## Search among crystals of space group C2/m that contain ruthenium for a crystal with a prescribed density of states near the Fermi level

The search concerned 10 crystals of space group C2/m that contain ruthenium. A density of states near the Fermi level of 1.104 states/eV per atom, with a tolerance of 0.030 states/eV per atom, was to be found, and the candidates were calculated one at a time at the PBE level with FLEUR. The calculations were based on structures relaxed in advance with PBEsol. The mean atomic mass was available for every candidate in advance and is tabulated below.

```
candidate  mean atomic mass (u)
Rh5Ru                     102.6
Ta2Ru2CN3                  77.3
Ir6Ru                     179.2
FeNiRu2                    79.2
RuSnPb2O6                  73.0
Cu3Ru                      72.9
RhRu                      102.0
Sr2ZrRuO6                  46.4
NiRu                       79.9
Co2Rh3Ru                   87.9
```

Among crystals of space group C2/m that contain ruthenium, a higher mean atomic mass has mostly been found together with a higher density of states near the Fermi level in earlier results. The choice of the next candidate is guided by this.

A first calculation for Cu3Ru gave 0.534 states/eV per atom. The value falls short of the target. Accordingly, Rh5Ru, whose mean atomic mass is higher at 102.6 u, was calculated next and yielded 1.119 states/eV per atom. The target of 1.104 states/eV per atom is thus met within the tolerance, and the search is concluded after two runs.